Question: which of 12 films with (100) faces has an ionisation energy of 9.94 eV, within 0.20 eV? The ionisation energy is calculated for one candidate at a time with HSE06@PBE in GPAW. The crystal structures had been relaxed with PBEsol before these calculations.

The table below lists the band gap of each candidate, taken from earlier calculations.

```
candidate        crystal structure                     film  band gap (eV)
Bi2Se3(100)                   Pnma                    5.8 Å          1.499
Al5As4P(100)                   I-4                    4.5 Å          1.275
MgF2(100)                   rutile                   11.6 Å          8.759
Ga3As2P(100)                 I-4m2                    4.0 Å          2.261
ZrSiO4(100)                  I-4m2                    7.4 Å          4.906
SnO2(100)                 P4_2/mnm                   11.9 Å          2.905
AlGa2P3(100)                  Imm2                    3.9 Å          2.789
Si5Sn(100)                   I-4m2          5.9 Å, H-capped          1.734
AlGa2As2P(100)               I-4m2                    5.9 Å          0.853
SiO2(100)                   rutile                   18.9 Å          6.671
CdHgS2(100)                 Pmn2_1                    8.3 Å          2.236
Mg3ZnSn2O6(100)                  –  13 Å, Sn at the surface          2.391
```

Guided by earlier results for films with (100) faces, where a larger band gap mostly came with a higher ionisation energy, the search picks candidates accordingly.

Bi2Se3(100) was calculated first and gives 5.75 eV.

Since the result falls short, SiO2(100) is chosen for its larger band gap of 6.671 eV. Result: 9.92 eV.

The crystal meets the requirement, so no further candidates are checked. Total: two runs.